Screening crystals of two elements by minimum direct gap

Among 9 crystals of two elements, the aim is one with a minimum direct gap of 2.598 eV, within 0.080 eV. Candidates are calculated one after another with vdW-DF3-opt1 in Quantum ESPRESSO 7.5. Below is the mean nearest-neighbour distance of each candidate, taken from earlier calculations.

| candidate | structure | mean nearest-neighbour distance (Å) |
|---|---|---|
| GaSe | R3m | 2.45 |
| SnO2 | Pbca | 2.06 |
| ZnS | P6_3mc | 2.32 |
| GaN | rock salt | 2.12 |
| Sb2S3 | P-3m1 | 2.71 |
| CdTe | R3m | 2.83 |
| ZrO2 | P2_1/c | 2.09 |
| Ga2O3 | C2/m | 1.87 |
| ZnS | zinc blende | 2.32 |

In earlier results for crystals of two elements, the minimum direct gap was mostly smaller where the mean nearest-neighbour distance was larger. I took this as the guide for the search. I started with CdTe. Its minimum direct gap comes out as 0.580 eV. Too low. I moved to a smaller mean nearest-neighbour distance with ZnS (P6_3mc) (2.32 Å), which gives 2.035 eV. A linear estimate through the last two results puts the mean nearest-neighbour distance at about 2.12 Å. The nearest remaining crystal, GaN at 2.12 Å, gives 2.604 eV. This is the crystal I was looking for, so the search ends here.